Question: which of 9 single layers that contain oxygen has an ionisation energy of 4.236 eV, within 0.100 eV? The ionisation energy is calculated for one candidate at a time with WC in SIESTA 5.4.2. Below are the candidates with their mean nearest-neighbour distance, obtained in earlier calculations.

| candidate | mean nearest-neighbour distance (Å) |
|---|---|
| PbO | 2.35 |
| PdSeO3 | 1.83 |
| PbSeO3 | 1.93 |
| SnO | 2.26 |
| CdMoSeO6 | 1.83 |
| NiO2 | 1.87 |
| CrClO | 2.08 |
| AlClO | 2.02 |
| MgO | 2.00 |

As earlier results for single layers that contain oxygen show, a larger mean nearest-neighbour distance usually means a lower ionisation energy. Candidates are chosen with this in mind.

PdSeO3 was calculated first and gives 5.147 eV. With the result too high, the search moves to PbSeO3, whose mean nearest-neighbour distance is 1.93 Å, a larger value. It yields 6.333 eV. Contrary to the trend, PbSeO3 moves the result away from the target. The search proceeds with mean nearest-neighbour distance as a rough guide only. Next, SnO, picked for its larger mean nearest-neighbour distance of 2.26 Å because the last value was too high. It returns 5.181 eV. The value is above target. A larger mean nearest-neighbour distance should help, so PbO (mean nearest-neighbour distance 2.35 Å) was run next and gives 4.265 eV. The crystal meets the requirement, so no further candidates are checked. Total: four runs.